The aim here is to find the pressure for which Nb4Se3S (P-6m2) has a volume per atom of 16.5 Å³, within 0.1 Å³, using r2SCAN calculations in the unnamed code. Runs are limited to 0, 5, 10 and 15 GPa, and no intermediate settings are available.

A first calculation is made at 0 GPa and gives 17.4 Å³.

Physically, pressure lowers the volume per atom. As the value so far is too high, the next run was made with 10 GPa, which yields 16.5 Å³.

This agrees with the target of 16.5 Å³ within the tolerance, and the search ends after two runs.